This memo reports a search for the biaxial strain in the plane normal to [001] at which CsLiBr2 (P4/nmm) has a pressure of -0.76 GPa, to within 0.10 GPa. All runs use r2SCAN in the unnamed code. Only the following settings can be checked: -0.72, +0.37, +1.5 and +3.95 %.

At +1.5 %, the starting point, the result is -0.43 GPa.

The value so far is too high. Since stretching a crystal lowers the pressure in it, the next run moves to +3.95 %, which gives -0.97 GPa. Between +1.5 % and +3.95 %, which are adjacent settings, the results straddle the target of -0.76 GPa. Neither falls within tolerance, so the search stops with no setting found. +3.95 % comes closest with -0.97 GPa, and a straight line between the two results gives roughly +3.0 %.